## Matching a target maximum gap near the Fermi level within a set of point defects in crystals that contain bromine

Among 11 point defects in crystals that contain bromine, we look for a maximum gap near the Fermi level of 4.9 eV, give or take 0.2 eV. The candidates are calculated one after another using r2SCAN in the unnamed plane-wave code.

Here is the change in volume per atom of each candidate, as found in earlier calculations.

<table>
<tr><th>candidate</th><th>crystal structure</th><th>defect</th><th>change in volume (%)</th></tr>
<tr><td>K2BrClO6</td><td>R3m</td><td>I-doped, cell of 40 atoms</td><td>1.6</td></tr>
<tr><td>Cs2SnI5Br</td><td>I4mm</td><td>Nb-doped, cell of 36 atoms</td><td>-0.8</td></tr>
<tr><td>Ac2BrClO2</td><td>P4mm</td><td>I-doped, cell of 24 atoms</td><td>3.8</td></tr>
<tr><td>LaBr2Cl</td><td>Pm</td><td>25% Ca</td><td>0.6</td></tr>
<tr><td>CuAgBr2</td><td>P-4m2</td><td>Te-doped, cell of 32 atoms</td><td>0.8</td></tr>
<tr><td>K2Na3Br5</td><td>I4/mmm</td><td>Cs-doped, cell of 50 atoms</td><td>2.0</td></tr>
<tr><td>AgBr</td><td>wurtzite</td><td>Cl-doped, cell of 48 atoms</td><td>-0.6</td></tr>
<tr><td>Th2BrN2Cl</td><td>P2_1/m</td><td>Te-doped, cell of 24 atoms</td><td>2.5</td></tr>
<tr><td>CdSbS2Br</td><td>C2/m</td><td>Na-doped, cell of 30 atoms</td><td>-0.3</td></tr>
<tr><td>Li6BrClO2</td><td>P4/mmm</td><td>Ni-doped, cell of 30 atoms</td><td>0.5</td></tr>
<tr><td>NaLiAu2I2Br4</td><td>P1</td><td>16.7% Se</td><td>-2.4</td></tr>
</table>

Earlier results give us a hint for point defects in crystals that contain bromine. Those whose change in volume per atom is larger mostly have a maximum gap near the Fermi level that is larger, so we pick candidates with that in mind.

1. First up is Cl-doped AgBr. Its maximum gap near the Fermi level is 1.6 eV.
2. The value falls short, so we look for a larger change in volume per atom. Te-doped Th2BrN2Cl has 2.5 % and gives 2.4 eV.
3. With the result below the target, the next choice is I-doped Ac2BrClO2, which has a larger change in volume per atom of 3.8 %. Its result is 4.7 eV.

That lies close enough to 4.9 eV, so this is the crystal the search was meant to find.